For ZnCd3O4 (P-43m), the biaxial strain in the (111) plane was sought at which the volume per atom equalled 15.63 Å³ to within 0.01 Å³. The volume per atom was calculated with PBE using Quantum ESPRESSO. Only the settings -1, -0.5, 0, +0.5 and +1 % were accessible to the calculations.

At 0 %, the initial calculation yielded 15.73 Å³. The current value was too high, and because stretching a crystal usually gives it more volume, the search turned to the side this implied. At −1 % the result was 15.57 Å³.

The last two results, joined by a straight line, pointed to roughly −0.62 %. Since −0.5 % was the nearest available setting, the run was made there, giving 15.63 Å³. The value was within the tolerance, so the search concluded after three runs.